Calculations with HSE06@PBE in GPAW are used to find the biaxial strain in the (001) plane at which Al2GaN3 (Cmc2_1) has a minimum direct gap of 4.803 eV, within 0.010 eV. A prior relaxation with PBEsol provided the crystal structures for these calculations. Only the settings -2.4, -1.6, -0.8 and 0 % are supported for runs.

A first calculation at 0 % gives 4.693 eV. Only settings on one side of the first run remain, since that run sat at the end of the range and fell below the target. Running −0.8 % gives 4.780 eV.

The last step went the right way but not far enough. The next run goes further, to −2.4 %, and gives 4.863 eV. From the last two runs, a linear estimate places the target at about −1.24 %. At −1.6 %, the nearest setting available, the result is 4.833 eV. Between −1.6 % and −0.8 % the result passes the target of 4.803 eV, but both values stay outside the tolerance and no further setting is available. The best result is 4.780 eV, at −0.8 %. A straight line through the two results reaches the target at about −1.15 %.

Each run mentioned so far is listed below, ordered by the time it was made.

| strain (%) | minimum direct gap (eV) |
|---|---|
| 0 | 4.693 |
| −0.8 | 4.780 |
| −2.4 | 4.863 |
| −1.6 | 4.833 |